Among 11 crystals of space group P3m1, one with a mean nearest-neighbour distance of 2.74 Å is sought. The tolerance is 0.02 Å. Calculations run one by one with CP2K 2026.2 and LDA. The mean atomic mass of each candidate is already known. The table lists it.

```
candidate,mean atomic mass (u)
Sb4IN,105
In4Te2SeS,103
Al2InSbAs2,73
GaInGe2Te5,108
Cd5HgS6,80
Mg6SeS5,32
Al2InAs3,66
Bi5SbSe6,137
Ca2AsCl,48
AlSb2As3,83
ZnPbAsP,95
```

Earlier results for crystals of space group P3m1 show a trend. Those with a higher mean atomic mass mostly have a larger mean nearest-neighbour distance. This guides the choice of candidate. The calculation for GaInGe2Te5 comes first. Its mean nearest-neighbour distance is 2.84 Å. This is above the target. The next candidate should have a lower mean atomic mass. The choice is ZnPbAsP (95 u), which gives 2.45 Å. The last two results, joined by a straight line, suggest a mean atomic mass of about 105 u. Among those left, Sb4IN (105 u) is closest, and it gives 2.75 Å. This is the crystal sought. The search stops after three runs.